Our search covers 11 crystals that contain zirconium. The target is an effective electron mass of 1.04 mₑ with a tolerance of 0.07 mₑ. Each step is one calculation with mBJ in VASP. These results rest on structures relaxed with PBE, which is another method than the one used here. We start from values found in earlier calculations. The following table gives the band gap for each candidate.

```
candidate   structure  band gap (eV)
Ba2ZrTiO6        Pmm2          3.211
ZrSnPb2O6          Cm          3.249
ZrHf2GeO8        Amm2          3.877
LiZr2PO6       P4/mmm          0.580
ZrHfTiGeO8       Pmmm          2.889
SrZrAl2O6       I-42m          3.832
Na4ZrCO6           C2          6.088
ZrSnPb2O6        P4mm          3.381
ZrHf2SiO8        Amm2          4.697
ZrGeSn2O8        Pmm2          2.275
ZrO2         fluorite          4.431
```

In earlier results for crystals that contain zirconium, crystals with a larger band gap mostly show a larger effective electron mass. The choice of candidate follows this trend. We start the search with ZrSnPb2O6 (P4mm) and obtain 0.41 mₑ. We are below the target, so the next crystal should have a larger band gap. ZrO2 fits, with 4.431 eV, and gives 1.06 mₑ. This crystal meets the target of 1.04 mₑ. The search took two runs.